Choice of a crystal with a prescribed minimum direct gap from crystals of three elements

This section looks among 14 crystals of three elements for one whose minimum direct gap lies within 0.100 eV of 1.007 eV. Each candidate was calculated in turn with LAK in VASP. The geometry of each crystal comes from a prior relaxation with r2SCAN. The search draws on the known mean atomic mass of each candidate, given in this table.

```
candidate	structure	mean atomic mass (u)
K3I2Cl	P-3m1	67.8
MgZnO2	R-3m	30.4
Pb2SeS	R-3m	131.4
HfSnO4	R-3m	60.2
MgIn2O4	spinel	45.4
Zn2CdSe3	Cmc2_1	80.0
Cd2TeSe	P3m1	107.8
ScAlN2	Cm	25.0
CsScSe2	R-3m	84.0
CsBrO3	R3m	52.2
ZrTiO4	P-4m2	33.8
Ag2PdO2	Immm	70.8
Pb3SeS2	P-3m1	127.4
Cd6SeS5	P3m1	76.1
```

Earlier results for crystals of three elements show that those with a higher mean atomic mass mostly have a smaller minimum direct gap, and I used this to guide the choice.

I began with MgIn2O4, which gave 2.824 eV. The value was too high. CsScSe2 has a higher mean atomic mass (84.0 u) and gave 2.504 eV. As the result was above the target, the next candidate needed a higher mean atomic mass. Pb3SeS2, with 127.4 u, gave 1.056 eV. This crystal is the one that was sought, and the search ended after three runs.